Screening crystals that contain scandium for a specified electronic permittivity

With r2SCAN in the unnamed code, 9 crystals that contain scandium are calculated one at a time until an electronic permittivity within 0.1 of 8.5 is found.

The band gap of each candidate is known from earlier calculations and is listed below.

| candidate | structure | band gap (eV) |
|---|---|---|
| ScGa2N3 | Imm2 | 2.85 |
| Sc2GaN3 | P-3m1 | 1.18 |
| ScAl3Ga2N6 | P3m1 | 3.17 |
| Y2ScCuAg2O6 | C2 | 2.56 |
| BaCaScTaO6 | F-43m | 3.68 |
| ScAlBN3 | P3m1 | 3.06 |
| ScTaO4 | Cmc2_1 | 4.15 |
| LiScO2 | P6_3/mmc | 4.34 |
| Sc2Si2O7 | P2_1/m | 5.12 |

Among crystals that contain scandium, earlier calculations indicate that a larger band gap usually goes with a lower electronic permittivity, and the search is guided accordingly.

1. Candidate 1: Sc2Si2O7. Result: 3.5.
2. This is too low, so a crystal with a smaller band gap is taken next: Sc2GaN3, with 1.18 eV. It gives 8.5.

This crystal meets the target of 8.5, which concludes the search after two runs.